We seek the biaxial strain in the (001) plane for which the volume per atom of Fe2CoNi (P4/mmm) equals 11.558 Å³ within 0.020 Å³. The calculations are done with PET-OMat-S using UPET 0.3.1. Calculations could be carried out at -2, -1, 0, +1 and +2 % and at no other settings.

The first run, at 0 %, gives 11.447 Å³. The result so far is too low. It is known that stretching a crystal usually gives it more volume. The next run therefore uses +1 %. It gives 11.552 Å³. This value meets the target of 11.558 Å³ within the tolerance. The search is complete.